Search over biaxial strain in the (010) plane for Co3NiSi8 (Cmmm). Target strain normal to the plane: −1.0 % ± 0.2 %. Method PBE, program VASP. The grid of settings is fixed at -1.6, -0.8, +0.8 and +1.6 %, so every run has to use one of these.

Starting at −1.6 %: 2.1 %. As a crystal that is stretched in a plane usually gets thinner across it, a value that is too high calls for a step toward −0.8 %. That run gives 1.0 %.

Straight-line estimate: +0.65 %. Next run at +0.8 %, the nearest available, returns −1.0 %. That meets the target of −1.0 % within tolerance. Search closed after three runs.